We want to find the biaxial strain in the (110) plane that brings the volume per atom of CoCu2 (I4/mmm) to 11.608 Å³, give or take 0.010 Å³, using MEAM in LAMMPS 22 Jul 2025. Runs can be done at -1, 0, +1 and +2 %, but not at any setting in between or beyond.

We start at 0 % and get 11.683 Å³.

So far the value is too high. Since stretching a crystal usually gives it more volume, the next setting to try is -1 %, which gives 11.613 Å³.

That is close enough to the target of 11.608 Å³, so the search ends after two runs.